For SrHfO3 (R3m), we look for the pressure at which the band gap comes to 4.451 eV, allowing a deviation of 0.004 eV. Each run uses rSCAN in GPAW 26.7.0. Before these calculations, all structures were relaxed with a different method, PBEsol. Calculations are available only at the following settings: 0, 5, 10 and 20 GPa.

The first run, at 0 GPa, gives 4.416 eV.

Since the opening run sat at an end of the available settings and fell short of the target, the search can move in one direction only. The next candidate is 5 GPa, which yields 4.444 eV.

Moving further in the same direction, to 10 GPa, we obtain 4.453 eV.

We have reached the target of 4.451 eV within the tolerance, so we stop.

The table below lists every run described above, in the order in which it was made.

```
pressure (GPa)  band gap (eV)
0                       4.416
5                       4.444
10                      4.453
```